I want the biaxial strain in the (10-10) plane at which Co4NiSi10 (R-3m) has a density of 4.936 g/cm³, to within 0.007 g/cm³. To find it, I run PET-OMAD-S calculations in UPET. Runs are only possible at 0, +0.8, +1.6 and +2.4 %.

At 0 % I obtain 5.070 g/cm³. +1.6 % is the next setting I try, because the value is too high and stretching a crystal usually lowers its density. It yields 4.982 g/cm³. The straight line through the last two runs crosses the target at about +2.44 %. I therefore calculate at +2.4 %, the nearest setting, which yields 4.937 g/cm³. With this I have met the target of 4.936 g/cm³ after three runs.